### Finding the biaxial strain in the (001) plane that gives Si3GeC (Cm) a desired volume per atom

The question addressed here is at which biaxial strain in the (001) plane the volume per atom of Si3GeC (Cm) reaches 16.711 Å³, within 0.030 Å³, and it is answered by PET-OMat-S calculations in UPET. Calculations are available only at 0, +1, +2 and +3 %, so the answer can be given only in terms of these settings.

The search begins at +3 %, where the calculation yields 17.158 Å³. The value obtained so far is too high, and since stretching a crystal usually gives it more volume, the next run was placed at +1 %, which gave 16.718 Å³. The result is thus within the tolerance, which concludes the search after two runs.